Screening crystals that contain selenium by mean nearest-neighbour distance

Which of 11 crystals that contain selenium has a mean nearest-neighbour distance of 2.384 Å, within 0.020 Å? This is found by calculations with optB88-vdW in CP2K 2026.2, one candidate at a time. The candidates are listed below, with their known mean atomic mass.

| candidate | mean atomic mass (u) |
|---|---|
| ZnAg2SiSe4 (I-4) | 78.14 |
| CaScBiTe2Se2 (P2/m) | 101.02 |
| PtMoSe4 (P-3m1) | 101.15 |
| WMoSe4 (P-6m2) | 99.28 |
| Sc2GeTe2Se2 (Imm2) | 82.24 |
| CaYScTe2Se2 (P2/m) | 83.87 |
| Ga4TeSeS2 (P3m1) | 68.70 |
| HfSe2 (Pa-3) | 112.14 |
| SnTeSe (P3m1) | 108.43 |
| ZnCu2SiSe4 (I-4) | 67.06 |
| ZrHfTi2Se8 (P2/m) | 83.10 |

Earlier results for crystals that contain selenium show that those with a higher mean atomic mass mostly have a larger mean nearest-neighbour distance. This is used to guide the choice.

For ZrHfTi2Se8, taken first, a mean nearest-neighbour distance of 2.638 Å is found. Too high a value is found. Next comes ZnCu2SiSe4, whose mean atomic mass is lower, at 67.06 u. The result is 2.390 Å. This crystal meets the requirement. The search is finished after two runs.